Sheets that contain oxygen with a given ionisation energy

This entry searches 8 sheets that contain oxygen for an ionisation energy of 5.061 eV within 0.100 eV. Each candidate is calculated in turn with LDA in GPAW.

For each candidate, the mean nearest-neighbour distance is known from earlier calculations:

```
candidate,form,mean nearest-neighbour distance (Å)
TiO2,single layer,1.947
CdMoTeO6,single layer,1.842
PtO2,"turned 180°, O over a deeper O",2.000
PbO,single layer,2.286
HfO2,3 layers,2.077
ZrO2,single layer,2.082
WO2,single layer,2.014
CdPb3O4,single layer,2.250
```

Among sheets that contain oxygen, a larger mean nearest-neighbour distance has mostly gone with a lower ionisation energy in earlier results. The choice of the next candidate relies on this, within sheets that contain oxygen only.

The search begins with ZrO2, whose ionisation energy comes out at 8.174 eV. Above target, so a larger mean nearest-neighbour distance is needed. PbO, at 2.286 Å, gives 5.016 eV. With 5.016 eV, PbO meets the target of 5.061 eV.